## Setting the pressure to reach a chosen band gap in Ca2CdSnCl8 (P4mm)

The task is to set the pressure so that the band gap of Ca2CdSnCl8 (P4mm) is 1.77 eV, give or take 0.02 eV. We use PBE+D3(BJ) calculations in GPAW 26.7.0. Only the following settings are possible for the runs: 0, 1.5, 3 and 4.5 GPa.

The first result, at 4.5 GPa, is 1.54 eV. The search started at one end of the range, and the result was too low. That leaves only the settings on one side. I chose 3 GPa for the next run. The result was 1.64 eV. Fitting a straight line to the last two runs, we expect the target at about 1.0 GPa. We run at 1.5 GPa, as close as we can get. The result is 1.76 eV. This is within the tolerance, and the search is finished.